## Finding the share of Se replaced by O at which CaSe (rock salt) reaches a target electronic permittivity

We want an electronic permittivity of 5.8 for CaSe (rock salt), within 0.1. The setting to change is the share of Se replaced by O. All runs are PBEsol calculations in VASP 6.6.1. We can only run the calculation at 0, 25, 50, 75 and 100 %. No other settings are available.

Our first calculation is at 75 %. It yields 4.6.

This lies below the target. A second run at 50 % shows the direction. It gives 5.2.

Fit a straight line to the last two points. It predicts the target at about 25 %. So we try 25 %, which gives 5.6.

We moved the right way but not far enough. At 0 % we get 5.8.

The result lies within the tolerance of the target value. We stop.